At which strain along [010] under uniaxial stress does the mean nearest-neighbour distance of Ti3Sn (Cmcm) reach 2.8123 Å, within 0.0030 Å? This is answered here by calculations with PET-OMat-S in UPET 0.3.1. Keep in mind that runs exist only for -1, 0, +1 and +2 %, so the answer must be one of these settings.

At 0 %, the starting point, the result is 2.8436 Å. The value is above the target. One run alone does not show the direction, so we try +1 % next and obtain 2.8256 Å. A straight line through the last two runs reaches the target at about +1.7 %. The nearest available setting is +2 %, which gives 2.8115 Å. That result is close enough to the target of 2.8123 Å, and no further runs are needed.